The aim is to find the share of In replaced by Al that brings the Poisson's ratio of InN (zinc blende) to 0.2554, within 0.0040. This is done by a sequence of calculations with PET-OMat-S in UPET. The settings open to calculation are restricted to 0, 25, 50, 75 and 100 %.

The starting point is 100 %, for which 0.2298 is found. A value that is too low was obtained in the first run, which used the end point of the range of settings. The remaining settings all lie on one side of it, and 75 % is taken next. It gives 0.2543. The deviation from the target of 0.2554 is within the tolerance, so the search stops here, after two runs in all.